The volume per atom of ScN (rock salt) is to be brought to 11.89 Å³, within 0.04 Å³, by choice of the biaxial strain in the (001) plane. Runs at several settings are calculated with PBEsol in Quantum ESPRESSO. No settings other than 0, +1.5, +3 and +4.5 % are accessible for the runs.

First, 0 % is tried. This gives 11.13 Å³. It is known that stretching a crystal usually gives it more volume. With the current value too low, the search was therefore moved to +3 %, which gave 11.64 Å³.

From a straight line through the last two results, the target is expected near +4.5 %. The run is made at +4.5 % and gives 11.91 Å³. The target of 11.89 Å³ is reached within the tolerance. No further settings were tried.